**Finding the pressure at which AlB7N8 (P-6m2) reaches a chosen lattice parameter c**

Suppose we need AlB7N8 (P-6m2) with a lattice parameter c of 26.0498 Å, within 0.0800 Å. Which pressure achieves this? Calculations with r2SCAN+D3(BJ) in GPAW will tell. Calculations are available only at the following settings: 0, 1, 2 and 3 GPa.

The first run, at 0 GPa, gives 26.7392 Å. Physics tells us that pressure usually shortens the lattice parameters. With the current value too high, the search moves to 2 GPa, which gives 25.4947 Å. Fitting a straight line to the last two results puts the target at roughly 1.1 GPa. Running at 1 GPa, the nearest setting, gives 26.0490 Å. So 1 GPa is the answer, giving 26.0490 Å.